Exercise: at which biaxial strain in the (100) plane does the volume per atom of Lu2AsPO8 (I-4m2) reach 11.75 Å³, within 0.03 Å³? Calculations with SevenNet-0+D3(BJ) in SevenNet answer this. Runs are possible only at -1.6, -0.8, 0, +0.8 and +1.6 %.

Run 1, at 0 %, gives 12.01 Å³. The value is too high. We know that stretching a crystal usually gives it more volume, so −0.8 % is the setting to try, and it yields 11.87 Å³. By a straight line through the last two runs, the target lies at about −1.49 %. Running −1.6 %, the closest available, yields 11.74 Å³. This is within the tolerance, and the search stops here, after three runs.